The density of TaSiC2 (P3m1) should come to 8.03 g/cm³, within 0.01 g/cm³. The question is which biaxial strain in the (0001) plane achieves this, and PET-OMAD-S calculations in UPET settle it. Runs were possible at a fixed set of values, namely -1, -0.5, 0, +0.5 and +1 %.

The first run, at 0 %, gives 7.93 g/cm³. The result is too low. Basic physics says that stretching a crystal usually lowers its density. This makes -0.5 % the sensible next setting. It returns 7.98 g/cm³.

By a linear estimate, the target lies near -1.00 %. The next run uses the closest setting, -1 %. It returns 8.03 g/cm³. This meets the target closely enough, and the search ends.